Here is how I searched the 12 crystals that contain nitrogen for one with a shear modulus of 137.25 GPa, to within 6.00 GPa. Each shear modulus was calculated separately with PET-OMAD-S in UPET.

From earlier calculations, the volume per atom of each candidate is already known, as the table below shows.

```
candidate	volume per atom (Å³)
YAlN2 (Ima2)	14.03
ZrTiN2 (R-3m)	10.54
MgSiN2 (P3m1)	10.89
Ti2MoN3 (I4/mmm)	9.51
B2PN (P-4m2)	8.66
TiNbN (Pmn2_1)	12.57
Zn2P3C2N (Cc)	19.98
Sc2GaInN4 (R-3m)	11.06
Mg2SiGeN4 (P2_1)	11.21
Sr6TeCN2 (P4/mmm)	25.06
HfMoN (P3m1)	13.36
TaVWN3 (Amm2)	9.75
```

Since earlier results for crystals that contain nitrogen show that a larger volume per atom mostly comes with a lower shear modulus, I let this guide the choice.

1. For Zn2P3C2N, the first one I calculated, the result was 13.37 GPa.
2. That is too low, so next I took a crystal with a smaller volume per atom: TaVWN3, whose volume per atom is 9.75 Å³. It gave 191.75 GPa.
3. A linear estimate from the last two results gives a volume per atom of roughly 12.88 Å³, so I took TiNbN, the nearest of those left at 12.57 Å³, and got 100.81 GPa.
4. From a straight line through the last two results I estimated a volume per atom of about 11.44 Å³, and Mg2SiGeN4, at 11.21 Å³, was the closest one still untried. Its result was 91.47 GPa.
5. Contrary to the rule of thumb, Mg2SiGeN4 took the value further from the target, which shows that the volume per atom does not decide everything. The search went on nonetheless. Since the result was below the target, I moved to ZrTiN2, with a smaller volume per atom of 10.54 Å³, and got 135.37 GPa.

That matches 137.25 GPa, so this crystal is the one the search was after.